Of 12 crystals that contain gallium, the one whose formation energy equals -0.764 eV/atom to within 0.030 eV/atom is to be identified. Calculations are done singly, with PET-OMAD-S+D3(BJ) using UPET 0.3.1.

The candidates and their mean nearest-neighbour distance, as obtained in earlier calculations, are as follows.

\begin{tabular}{lr}
\hline
candidate & mean nearest-neighbour distance (Å) \\
\hline
Ga2S3 (Cc) & 2.237 \\
Zn3AlGaN4 (Cc) & 1.867 \\
Sc6GaN7 (R-3m) & 2.191 \\
Ga4InN5 (I-4m2) & 1.962 \\
Al2GaInP4 (I-42m) & 2.360 \\
Ga5SbAs2P2 (Cm) & 2.377 \\
Sc2GaIn2N5 (R3m) & 2.209 \\
AlGaInN3 (P2\_1) & 1.934 \\
Ga2InSb3 (P3m1) & 2.643 \\
Al2Ga4PN5 (C2) & 1.958 \\
Ga3In2P5 (R3m) & 2.381 \\
AlGa3BiAs3 (Amm2) & 2.461 \\
\hline
\end{tabular}

The choice is guided by a trend seen in earlier results for crystals that contain gallium: where the mean nearest-neighbour distance is larger, the formation energy is mostly higher as well.

1. The first calculation, for Ga2InSb3, yielded -0.024 eV/atom.
2. The result exceeds the target. The next candidate is therefore Ga2S3, whose mean nearest-neighbour distance is smaller at 2.237 Å. Its result was -0.788 eV/atom.

The result matches the target of -0.764 eV/atom, so this is the crystal that was looked for. The search took two runs.